**Crystals of three elements: selection by minimum direct gap**

Candidates: 12 crystals of three elements. Target minimum direct gap 2.342 eV ± 0.200 eV. One calculation per candidate, HSE06@PBE, GPAW. Before the runs, all structures had been relaxed with r2SCAN.

Listed below: candidates and mean atomic mass (known beforehand).

| candidate | structure | mean atomic mass (u) |
|---|---|---|
| Y2MgO4 | I4/mmm | 38.0 |
| AlGa3P4 | P3m1 | 45.0 |
| TlBS3 | P2_1/c | 62.3 |
| ZrHfO4 | Pban | 55.6 |
| ZnCd3S4 | Cm | 66.4 |
| BaWO4 | I4_1/a | 64.2 |
| AlGa4As5 | R3m | 68.0 |
| Al2CO | P-6m2 | 20.5 |
| Si5Ge7N16 | P1 | 31.2 |
| KAgF2 | P-3m1 | 46.2 |
| Zn2TeSe | P3m1 | 84.3 |
| BaCd2P2 | P-3m1 | 84.8 |

Guide for the search: in earlier results for crystals of three elements, minimum direct gap mostly falls as mean atomic mass rises, a higher mean atomic mass going with a smaller minimum direct gap.

BaCd2P2 first. Result 1.395 eV. To bring the result up, AlGa4As5 is calculated next, with a lower mean atomic mass of 68.0 u. It gives 1.412 eV. Below target, so lower mean atomic mass next: ZrHfO4, mean atomic mass 55.6 u, gives 6.339 eV. From the last two results, linearly, target at mean atomic mass ≈ 65.7 u. ZnCd3S4 comes closest with 66.4 u and gives 2.218 eV. This is the crystal sought. Search closed.